Dependence of the lattice parameter a of GeSb2Te3Se (single layer) on share of Se replaced by S

For GeSb2Te3Se (single layer), the share of Se replaced by S is varied until the lattice parameter a is within 0.002 Å of 4.110 Å. All runs use PBEsol in VASP. The data set contains runs at 0, 33.3, 66.7 and 100 % and at no other settings.

The search starts at 0 %, which gives 4.140 Å. After the first run, at a boundary setting, the value exceeded the target. The search continues on the one remaining side with 66.7 %, which yields 4.120 Å.

The last step moved in the right direction but not far enough. The next run, at 100 %, gives 4.109 Å. This value meets the target within the tolerance, and the search is finished after three runs. Interpolating between the calculated points gives about 97.0 % for exactly 4.110 Å.